What share of Ga replaced by Al gives Ga2O3 (C2/m) a lattice parameter a of 12.10 Å, within 0.03 Å? LDA calculations in GPAW provide the answer. Calculations are available only at 0, 25, 50, 75 and 100 %.

The search starts at 100 %, which gives 11.74 Å. Too low at the end of the range: the first run leaves only one side to search. Running 75 % next gives 11.89 Å. The last two runs, joined by a straight line, point to about 40 %. At 50 %, the nearest available setting, the value is 12.05 Å.

Since the last step fell short, the search moves on to 0 %, which gives 12.26 Å. The runs at 0 % and 50 % lie on either side of the target. At 25 %, between them, the value is 12.12 Å. That is close enough to 12.10 Å. The search needed five runs in all. By interpolation, the value 12.10 Å itself lies at about 32.1 %.